### Screening crystals of space group P4mm for a target formation energy

The target was a formation energy of -1.892 eV/atom, within 0.070 eV/atom. The candidates were 11 crystals of space group P4mm. I calculated one at a time, with r2SCAN+rVV10 in the unnamed code. These are the mean nearest-neighbour distances from earlier calculations, one per candidate.

```
candidate  mean nearest-neighbour distance (Å)
CdSnSe2                                 2.7416
LaBiI2O2                                2.7149
MgSnO2                                  2.0364
GeSnSe2                                 2.7238
GeSnO2                                  2.1074
TiTaNbRu3                               2.6614
CaZnSn2O4                               2.1296
MgSn3O4                                 2.1203
CdGeSe2                                 2.7206
GeSnTe2                                 2.9361
GeSnS2                                  2.5863
```

I chose by mean nearest-neighbour distance. In earlier results for crystals of space group P4mm, crystals with a larger mean nearest-neighbour distance mostly have a higher formation energy.

The first candidate was GeSnTe2. Its formation energy came out at 0.095 eV/atom.

The result was above the target. So I went to a smaller mean nearest-neighbour distance and chose CaZnSn2O4 (2.1296 Å). That gave -1.778 eV/atom.

A linear estimate from the last two results points to a mean nearest-neighbour distance near 2.0805 Å. The closest remaining candidate is GeSnO2 (2.1074 Å). The result was -1.262 eV/atom.

With GeSnO2 the result moved the wrong way. So mean nearest-neighbour distance isn't the only factor. I continued from there. Because the value exceeds the target, MgSnO2 is tried next, since its mean nearest-neighbour distance of 2.0364 Å is smaller. It returns -1.933 eV/atom.

This one fits, so I stopped here.